### A hunt through crystals of four elements for a given effective electron mass

Which of 10 crystals of four elements has an effective electron mass of 0.229 mₑ, within 0.030 mₑ? We calculate the effective electron mass for one candidate at a time, with PBE in FLEUR MaX-R8.1. A separate method, r2SCAN, was used earlier to relax the crystal structures.

Earlier calculations supply one number per candidate: its band gap. The table gives these numbers.

```
candidate          band gap (eV)
LuScIn2N4 (Cm)               1.2
KTlAg6Se4 (Cm)               0.4
Ba2HfTiO6 (Fm-3m)            2.5
CsPbI2Cl (P4/mmm)            1.5
AlCdS2Cl (P2/m)              1.3
GaB2PN2 (P3m1)               0.8
Y3BiSe2O4 (Amm2)             1.7
NaBiSO (I4_1md)              0.4
Ba2TiPbO6 (Fm-3m)            1.5
Cs2AgAuO2 (C2/m)             1.5
```

Earlier results give a useful hint, at least for crystals of four elements. The band gaps and effective electron masses mostly move together. So a candidate with a larger band gap likely has a larger effective electron mass.

For Cs2AgAuO2, the first candidate, the effective electron mass is 1.027 mₑ.

That is too high. So the next crystal should have a smaller band gap. We pick KTlAg6Se4, with 0.4 eV. It gives 0.234 mₑ.

That is close enough to 0.229 mₑ. The search among the crystals ends here.